For TiN (rock salt), the share of Ti replaced by Sc is sought at which the lattice parameter a equals 4.2015 Å within a tolerance of 0.0100 Å. The lattice parameter a is calculated with PBEsol using VASP. Calculations are available only at 0, 25, 50, 75 and 100 %.

Starting at 25 %, the calculation gives 4.2673 Å. The value is too high, and one run alone does not indicate the direction of change. A second run at 50 % is therefore made, giving 4.3307 Å. The previous step proved to be in the wrong direction. The next run is placed on the other side, at 0 %, and returns 4.2060 Å. This satisfies the tolerance. The search therefore ends, having required three runs in total.